Target: an effective electron mass of 0.35 mₑ, with a tolerance of 0.01 mₑ, from a pool of 10 crystals of two elements. We calculate candidates one by one with GLLB-SC in GPAW. The crystal structures were relaxed beforehand with PBEsol, a different method from the one used here. Earlier calculations provide the minimum direct gap for every candidate, listed in the following table.

| candidate | structure | minimum direct gap (eV) |
|---|---|---|
| LiCl | rock salt | 10.63 |
| MgS | wurtzite | 6.30 |
| CsO | Immm | 4.78 |
| Ge3N4 | I-43d | 3.29 |
| CdF2 | fluorite | 6.61 |
| SnO2 | C2/c | 3.40 |
| BaH2 | Pnma | 6.09 |
| TlCl | rock salt | 4.06 |
| Na2Te | antifluorite | 4.55 |
| BaF2 | fluorite | 12.81 |

Earlier results for crystals of two elements show that those with a larger minimum direct gap mostly have a larger effective electron mass. We use this to choose the next candidate. The first calculation, for CsO, gives an effective electron mass of 0.75 mₑ. Too high. We move to a smaller minimum direct gap and take Ge3N4, with 3.29 eV, which gives 0.23 mₑ. From the last two results, a straight line gives a minimum direct gap of about 3.63 eV. Closest among the rest is SnO2 at 3.40 eV, which gives 0.35 mₑ. That matches the target 0.35 mₑ within the tolerance, so this is the crystal we wanted.